## In search of the right strain along [110] under uniaxial stress: the density of LaAlO3 (cubic perovskite)

Using CHGNet 0.3.0+D3(BJ) in the chgnet package, I looked for the strain along [110] under uniaxial stress at which the density of LaAlO3 (cubic perovskite) equals 6.501 g/cm³ to within 0.010 g/cm³. Only the following settings could be computed: -3, -1.5, 0, +1.5 and +3 %.

My first run, at 0 %, gives 6.560 g/cm³. So far the value was too high. It is well established that stretching a crystal usually lowers its density, so the next setting to try was +1.5 %, and it gave 6.506 g/cm³. Since this is within the tolerance, there was no need for another run.